The pressure is varied until the volume per atom of HfS2 (CdI2 type), calculated with PBE+D3(BJ) in the unnamed plane-wave code, lies within 0.20 Å³ of 20.26 Å³. The choice is limited to -1, 0, 0.3, 0.7, 1.5, 3, 5, 7.5 and 10 GPa, since runs are possible only there.

At 0 GPa, the first run gives 21.65 Å³. So far the result is too high, and pressure lowers the volume per atom. The search therefore continues with 1.5 GPa, giving 20.83 Å³.

Through the last two results, a straight line meets the target at about 2.54 GPa, so the next run is at 3 GPa. It gives 20.23 Å³. This meets the target of 20.26 Å³ within the tolerance after three runs.